Among 10 crystals that contain tin, I looked for one with a maximum zone-centre phonon frequency without LO shift of 854.7 cm⁻¹ within 20.0 cm⁻¹, calculating the maximum zone-centre phonon frequency without LO shift with r2SCAN+rVV10 in the unnamed plane-wave code for one candidate at a time. The mean nearest-neighbour distance of every candidate is known from earlier calculations and is given in the following table.

```
candidate,structure,mean nearest-neighbour distance (Å)
SnO,Pmn2_1,2.12
La2SnPbO6,R-3,2.17
SiSnS4,P-4m2,2.29
SnTe,Pnma,2.95
Sn3PbO8,Cmmm,2.06
SnSbBr,P3m1,2.94
SnO,P4/nmm,2.22
SnSiO4,Cmmm,1.83
Y2CoSn8,P4/mmm,3.01
SrSnO2,P4mm,2.25
```

For crystals that contain tin, previous results indicate that the maximum zone-centre phonon frequency without LO shift is mostly lower when the mean nearest-neighbour distance is larger. This guided my selection.

My first calculation was for Y2CoSn8, giving 169.0 cm⁻¹. With the result too low, I selected SnSiO4, which has a smaller mean nearest-neighbour distance of 1.83 Å. It yielded 865.8 cm⁻¹. This matches the target of 854.7 cm⁻¹ within the tolerance, so the search ended here after two runs.